The hunt for a set bulk modulus among crystals of space group Cmcm

The search here runs through 9 crystals of space group Cmcm, looking for a bulk modulus of 148.96 GPa within 6.00 GPa. Each candidate is calculated in turn with PET-OMAD-S, using UPET. For every candidate, the volume per atom is known from previous calculations:

| candidate | volume per atom (Å³) |
|---|---|
| HfSi2 | 15.91 |
| HfNi | 15.75 |
| Cu2AuPdSn2 | 16.95 |
| SrPd | 26.19 |
| K2AgP | 27.27 |
| SiGe2 | 21.71 |
| InI | 34.50 |
| YScInN3 | 12.74 |
| Pt6Si2Ge | 15.65 |

Among crystals of space group Cmcm, a larger volume per atom has mostly gone together with a lower bulk modulus in earlier results, and that pattern guides the search.

The first candidate is YScInN3, and its bulk modulus comes out as 167.01 GPa. Too high, then. Next is HfNi, whose volume per atom of 15.75 Å³ is larger, and it yields 146.11 GPa. This crystal fits, and the search ends here.